The question was which of 12 point defects in crystals that contain gallium had a maximum gap near the Fermi level of 0.528 eV, within 0.050 eV. It was answered by PBEsol calculations in Quantum ESPRESSO 7.5, one candidate after another. The table below lists the change in volume per atom of the candidates, taken from earlier calculations.

| candidate | crystal structure | defect | change in volume (%) |
|---|---|---|---|
| Al2GaN3 | Cmc2_1 | Pb-doped, cell of 24 atoms | 4.95 |
| YGaN2 | P-4m2 | Pb-doped, cell of 32 atoms | 0.38 |
| Sc3GaN4 | Pmmm | 25% O | -1.12 |
| AlGa2AsP2 | P3m1 | Ge-doped, cell of 24 atoms | 0.42 |
| Ga3PO7 | R3m | F-doped, cell of 33 atoms | 3.24 |
| AlGa5N6 | Cm | P-doped, cell of 36 atoms | 3.68 |
| Al2Ga2As3P | Pm | 16.7% Si | -0.26 |
| Al2GaInN4 | Pm | 25% Ge | 2.55 |
| GaInN2 | R3m | Zn-doped, cell of 28 atoms | -2.13 |
| GaN | wurtzite | Zn-doped, cell of 36 atoms | 0.24 |
| GaP | zinc blende | 6.25% Ge | 0.77 |
| Sc2GaN3 | P-3m1 | Zr-doped, cell of 24 atoms | 0.60 |

In earlier results for point defects in crystals that contain gallium, those with a larger change in volume per atom mostly also had a larger maximum gap near the Fermi level, and this trend guided the search.

The search started from Zr-doped Sc2GaN3, which gave 0.609 eV.

The value exceeded the target, so the search moved to a smaller change in volume per atom, taking Ge-doped AlGa2AsP2 (0.42 %). It gave 0.714 eV.

The result for Ge-doped AlGa2AsP2 moved away from the target, against the rule of thumb, so the change in volume per atom was not all that mattered. The search continued. Being too high, this pointed to a crystal with a smaller change in volume per atom. The choice was Al2Ga2As3P with 16.7% Si, with -0.26 %, and it gave 0.516 eV.

This was the crystal that had been looked for, and the search ended after three runs.